Our task is to find the pressure that brings the mean nearest-neighbour distance of TaV2BiO10 (Pm) to 1.8286 Å, within 0.0006 Å. Each trial is a calculation with PBE, run in VASP. The available settings are limited to 0, 2, 4 and 6 GPa. Other settings cannot be computed.

Our first run is at 0 GPa. It yields 1.8359 Å.

Here the result is too high. Since pressure usually brings the atoms closer together, we can tell where to look rather than guess. The next run uses 2 GPa, and it yields 1.8321 Å.

The last two runs define a straight line. It meets the target at about 3.8 GPa, so we take the nearest setting, 4 GPa. The result is 1.8284 Å.

This is within the tolerance of the target, so the search ends after three runs.